## Finding the biaxial strain in its plane that gives NbReTe2S2 (single layer) a wanted mean nearest-neighbour distance

Using PBE in CP2K, the mean nearest-neighbour distance of NbReTe2S2 (single layer) is calculated at several values of the biaxial strain in its plane until it comes to 2.5512 Å, within 0.0010 Å. The calculations are limited to 0, +1.2, +2.4 and +3.6 %, and no other settings are possible.

A first calculation at 0 % gives 2.5295 Å. The value so far is too low. Since stretching a crystal usually moves its atoms apart, the next setting should lie on the side that corrects this, so the next run uses +2.4 %. It gives 2.5437 Å.

The linear estimate from the last two runs is about +3.7 %. The nearest setting that can be used is +3.6 %. It gives 2.5515 Å. The run at +3.6 % gives 2.5515 Å, close enough to 2.5512 Å. The search is finished after three runs.